The goal was to identify which of 10 crystals that contain germanium has an elastic constant C44 of 37 GPa to within 3 GPa. For this purpose, the elastic constant C44 was calculated with SevenNet-0 in SevenNet, one candidate after another.

Values of the mean nearest-neighbour distance for all candidates are available from earlier calculations and are listed below.

| candidate | mean nearest-neighbour distance (Å) |
|---|---|
| NiGe (CsCl type) | 2.5549 |
| TiGeO3 (cubic perovskite) | 2.1000 |
| Pd3GePb2 (R-3m) | 2.7433 |
| Ga2GeSe (I-42d) | 2.4917 |
| Hf2SiGeO8 (I-4) | 1.7976 |
| HfGeN2 (P4/mmm) | 2.2534 |
| Co3W3Si2Ge (P-62m) | 2.3852 |
| Ba3Cd3SiGe2 (R32) | 3.0126 |
| Ca3GeS (Pm-3m) | 2.8501 |
| ScNi2Ge2 (I4/mmm) | 2.4700 |

For crystals that contain germanium, a larger mean nearest-neighbour distance has mostly been found alongside a lower elastic constant C44 in earlier results, which informed the order in which candidates were examined.

The initial calculation, for Hf2SiGeO8, gives 75 GPa. As the value lies above the target, the search continued with HfGeN2, which has a larger mean nearest-neighbour distance of 2.2534 Å and gives 37 GPa. This crystal is therefore the one sought, and the search ended after two runs.